For Cd2Hg2SeS3 (P3m1), we need the biaxial strain in the (11-20) plane at which its volume per atom comes to 25.08 Å³ within 0.02 Å³. We find it with LDA runs in CP2K 2026.2. Any run has to use one of -1.5, -1, -0.5 and 0 %.

First, at 0 %: 25.40 Å³.

Next comes -1 %, chosen because stretching a crystal usually gives it more volume and the value so far is too high. This run gives 25.20 Å³.

A straight line through the last two runs reaches the target at about -1.60 %. The nearest available setting is -1.5 %, which gives 25.09 Å³.

This lies within the tolerance of the target, so the search ends after three runs.